We have 11 crystals that contain zirconium and want the one whose Debye temperature is 759.10 K, give or take 9.00 K. Each candidate is calculated separately with SevenNet-l3i5 in SevenNet. Previous calculations have already provided the volume per atom of all candidates, as shown here:

```json
[
  {"candidate": "Zr4Ti4CdAg3 (I4mm)", "volume per atom (Å³)": 19.66},
  {"candidate": "Zr2HfNbN4 (I-4m2)", "volume per atom (Å³)": 11.79},
  {"candidate": "Ba2ZrRuO6 (P4/mmm)", "volume per atom (Å³)": 14.37},
  {"candidate": "Zr2TiSiO8 (I-4m2)", "volume per atom (Å³)": 12.00},
  {"candidate": "ZrGeO4 (Pmn2_1)", "volume per atom (Å³)": 11.52},
  {"candidate": "Sc2Zr2O7 (Fd-3m)", "volume per atom (Å³)": 12.44},
  {"candidate": "ZrN (rock salt)", "volume per atom (Å³)": 12.28},
  {"candidate": "Ba2ZrSnO6 (P4/mmm)", "volume per atom (Å³)": 15.02},
  {"candidate": "ZrGeO4 (Pc)", "volume per atom (Å³)": 11.01},
  {"candidate": "ZrSiO4 (Cmmm)", "volume per atom (Å³)": 10.66},
  {"candidate": "Zr2Ti3N5 (C2/m)", "volume per atom (Å³)": 10.73}
]
```

What helps in picking candidates is that, for crystals that contain zirconium, earlier results mostly pair a larger volume per atom with a lower Debye temperature.

For Sc2Zr2O7, the first one tried, the Debye temperature is 559.02 K.

The result is below the target, so I moved to a crystal with a smaller volume per atom, namely Zr2Ti3N5 (10.73 Å³). That gives 712.92 K.

We are below the target, so I chose ZrSiO4, which has a smaller volume per atom (10.66 Å³). The calculation gives 758.39 K.

So this crystal is the one, found after three runs.